At which pressure does the minimum direct gap of AuCl3 (P2_1/c) reach 1.652 eV, within 0.010 eV? Calculations with TASK in GPAW are used to answer this question. All structures entered the calculations already relaxed, the relaxation having been done with r2SCAN+D3(BJ). Calculations are available only at the following settings: 0, 2, 4 and 8 GPa.

At 8 GPa, the starting point, the calculation returns 1.473 eV. Since the first run already used an extreme setting and its result came out too low, there was no choice about the direction of the next step. That step was 4 GPa, with a result of 1.613 eV.

Drawing a straight line through the last two points places the target near 2.9 GPa. The run is made at 2 GPa, the nearest possible setting, and returns 1.657 eV. That is close enough to the target of 1.652 eV, so the search stops after three runs.